We seek the biaxial strain in the (001) plane at which the maximum atomic spin moment of HfCo2 (cubic Laves) reaches 0.314 μB within 0.006 μB, using calculations with PBEsol in GPAW. Runs exist for -1.5, -1, -0.5 and 0 % and for no other setting.

The calculation at 0 % comes first and gives 0.366 μB.

The first run, at the limit of the available settings, gave too high a value. Only the settings on one side are left, and -0.5 % is tried next: 0.312 μB.

The result matches the target of 0.314 μB within tolerance, and no further runs are needed.

Exactly 0.314 μB corresponds, by interpolation between runs, to about -0.481 %.